**Screening of crystals of space group I-4 for a target minimum optical phonon frequency**

This search looked for a crystal among 12 crystals of space group I-4 with a minimum optical phonon frequency of 34.2 cm⁻¹, within 3.0 cm⁻¹. The minimum optical phonon frequency was computed one candidate at a time, with PET-MAD-S 1.6 in UPET.

The known mean atomic mass of the candidates is listed in the next table.

```
candidate   mean atomic mass (u)
AlGaAg2Te4                 102.9
Cu2HgSnSe4                  95.3
CsLiTeO4                    47.3
VAlSn2O8                    36.9
BeAg2GeS4                   53.2
AlGaCu2Te4                  91.8
Cu2HgSnTe4                 119.6
NaInW2O8                    52.8
GaAg2BS4                    53.1
Li2CdSiSe4                  58.8
MgCu2SnTe4                  97.6
LiAlGeO4                    24.4
```

Since earlier results for crystals of space group I-4 mostly paired a higher mean atomic mass with a lower minimum optical phonon frequency, this was used to decide which candidate to try.

I started with Cu2HgSnSe4, which gave 40.0 cm⁻¹.

This was too high, so a crystal with a higher mean atomic mass was chosen next: MgCu2SnTe4, whose mean atomic mass was 97.6 u. It gave 52.7 cm⁻¹.

Contrary to the rule of thumb, the result for MgCu2SnTe4 was further from the target. So the mean atomic mass was not all that counted, and I carried on with the search. Since the result was above the target, I moved to a higher mean atomic mass and took AlGaAg2Te4 (102.9 u). This gave 34.7 cm⁻¹.

This was the crystal that was being looked for, so the search ended.